We want to find, among 13 crystals of three elements, one with a maximum zone-centre phonon frequency without LO shift of 349 cm⁻¹ (within 20 cm⁻¹). Each candidate is calculated in turn using MACE-MPA-0+D3(BJ) in MACE. Here is the mean atomic mass of every candidate, which is already available.

| candidate | structure | mean atomic mass (u) |
|---|---|---|
| SnSeS | P2/m | 77 |
| Ga2AsP | P3m1 | 61 |
| P2TeO8 | C2/m | 29 |
| ZrHf2S6 | C2/m | 71 |
| CoAgO2 | R-3m | 50 |
| Al2InSb3 | P3m1 | 89 |
| La2Si2O7 | Fd-3m | 41 |
| ZnPb3O4 | P4mm | 94 |
| ZrHf3O8 | Pmm2 | 63 |
| ScAl3O6 | Cm | 22 |
| Li4I3Cl | P3m1 | 55 |
| HfTiSe4 | I4_1/amd | 90 |
| SnPbI6 | R3 | 136 |

In crystals of three elements, the mean atomic mass and maximum zone-centre phonon frequency without LO shift have tended to move in opposite directions in earlier results: a higher mean atomic mass mostly means a lower maximum zone-centre phonon frequency without LO shift. That guides the search.

First up is HfTiSe4, and its maximum zone-centre phonon frequency without LO shift is 296 cm⁻¹.

That is too low, so the next candidate should have a lower mean atomic mass: Al2InSb3, with 89 u. It gives 303 cm⁻¹.

Too low, so the next choice is ZrHf2S6, whose mean atomic mass is lower at 71 u. The result is 333 cm⁻¹.

So this is the one, and the search ends after three runs.